## Selecting from crystals that contain sodium by minimum optical phonon frequency

This search aims to identify, among 12 crystals that contain sodium, one whose minimum optical phonon frequency equals 36.9 cm⁻¹ within 2.0 cm⁻¹. The minimum optical phonon frequency of each candidate is computed individually with PET-OMat-S in UPET 0.3.1.

The bulk modulus of each candidate is known from earlier calculations and is listed below.

```
candidate	bulk modulus (GPa)
NaPdSi2 (Cmcm)	64.0
NaEuInHg (P4/nmm)	24.8
NaInS2 (R-3m)	46.6
NaGeI3 (P2_1/m)	4.0
NaSi5 (P-42_1m)	69.4
Na6GeTe (P-6m2)	16.3
NaZnGe (P4/nmm)	33.6
NaCdSb (P4/nmm)	24.8
NaLiGa8 (C2/m)	39.3
Na4HgAs2 (R-3m)	20.8
Na2Be3S4 (P-6m2)	37.2
Na3YMgSe4 (P-43m)	36.8
```

For crystals that contain sodium, the minimum optical phonon frequency is mostly higher where the bulk modulus is higher, according to earlier results. This relation informs the selection.

For Na6GeTe, the first candidate, the result is 31.4 cm⁻¹. To bring the result up, a candidate with a higher bulk modulus is needed. The next calculation is for Na4HgAs2, with a bulk modulus of 20.8 GPa, and gives 35.8 cm⁻¹. The result matches the target of 36.9 cm⁻¹ within the tolerance, so this crystal is the one sought, found after two runs.